The target is an effective hole mass of 0.631 mₑ, with a tolerance of 0.070 mₑ, among 8 crystals of four elements. Each candidate is calculated in turn with LDA in the unnamed code. The table below lists the band gap of each candidate, taken from earlier calculations.

```
candidate,structure,band gap (eV)
LaBiTe2O,P4/nmm,0.469
MgCdHgTe3,Imm2,0.577
BaHfTi2O7,Imma,2.572
ZnCd3TeSe3,R3m,0.462
Zr2SnPbO6,Pmm2,1.513
LaYNb2O8,C2,3.505
BaSrZr2O6,R3m,3.334
YInCdO4,R3m,1.055
```

For crystals of four elements, earlier results suggest that the effective hole mass is mostly larger where the band gap is larger. Candidates are chosen with this in mind. A first calculation for Zr2SnPbO6 yields an effective hole mass of 0.530 mₑ. Too low. The search turns to BaHfTi2O7, whose band gap of 2.572 eV is larger, and finds 0.665 mₑ. This crystal is the one that was looked for, found after two runs.